**Finding the pressure that gives Cu5Au5Sn2 (P2) its target volume per atom**

This memo tracks a search: for Cu5Au5Sn2 (P2), what pressure brings the volume per atom to 16.104 Å³ within 0.060 Å³? Each run uses SevenNet-l3i5 in SevenNet 0.13.0. The settings available for runs are 0, 2.5, 5, 7.5 and 10 GPa, and only those.

We start at 10 GPa and get 15.305 Å³. So far the result is too low. We know that pressure lowers the volume per atom, so that points to 7.5 GPa as the next setting. It gives 15.550 Å³. From the last two runs, a linear estimate lands at about 1.8 GPa. The closest setting we can use is 2.5 GPa. Result: 16.139 Å³. That result is within the tolerance, which wraps up the search after three runs.